## Finding the biaxial strain in the (100) plane that gives ZrTiO4 (Cmmm) a chosen minimum direct gap

For ZrTiO4 (Cmmm), which biaxial strain in the (100) plane gives a minimum direct gap of 2.30 eV, to within 0.01 eV? Calculations with PBEsol, run in FLEUR, will tell us. Before these calculations, all structures were relaxed using PBE. The runs are restricted to -2.4, -1.6, -0.8 and 0 %, and no other settings can be used.

We start at -1.6 %, which gives 2.26 eV.
This lies below the target, and one point alone does not tell us which way to move. At -0.8 % we obtain 2.22 eV.
A straight line through the last two runs reaches the target at about -2.40 %. The nearest available setting is -2.4 %, which gives 2.30 eV.
That is within the tolerance, so the search finishes after three runs.

All of the runs mentioned in this section are set out in the table below, in order of when they were carried out.

```json
[
  {"strain (%)": -1.6, "minimum direct gap (eV)": 2.26},
  {"strain (%)": -0.8, "minimum direct gap (eV)": 2.22},
  {"strain (%)": -2.4, "minimum direct gap (eV)": 2.30}
]
```